Volume per atom of Ba2Cu2SbP (P-6m2) as a function of biaxial strain in the (0001) plane: locating a target value

For Ba2Cu2SbP (P-6m2), the biaxial strain in the (0001) plane is sought at which the volume per atom equals 26.028 Å³ within 0.040 Å³. The search uses PBEsol as implemented in GPAW 26.7.0. It should be borne in mind that the workflow permits runs at 0, +1, +2 and +3 % alone.

Starting at 0 % yields 25.540 Å³. It is known that stretching a crystal usually gives it more volume. With the present value too low, the search therefore moves to +2 %, which returns 26.046 Å³. This is within tolerance of the target, so the search ends here. By interpolation between the calculated points, the value would equal 26.028 Å³ at roughly +1.93 %.